Target: a volume per atom of 29.97 Å³, within 0.70 Å³. Candidates: 8 crystals of space group P-43m. Method: PBE+D3(BJ) in CP2K, one candidate at a time. For all candidates, the mean atomic mass is known in advance:

```
candidate  mean atomic mass (u)
In4SbAs3                  100.7
In4PN3                     66.5
B4PN3                      14.5
Al4PN3                     22.6
Ga4PN3                     44.0
Cd4TeSe3                  101.8
In4SbP3                    84.2
In4As3P                    89.4
```

The choice follows a trend seen in earlier results for crystals of space group P-43m. When the mean atomic mass is higher, the volume per atom is mostly larger too.

1. First candidate: Ga4PN3. Result: 13.65 Å³.
2. This is too low. So a crystal with a higher mean atomic mass is next: Cd4TeSe3, with 101.8 u. It gives 30.45 Å³.

This crystal is the match. The search took two runs.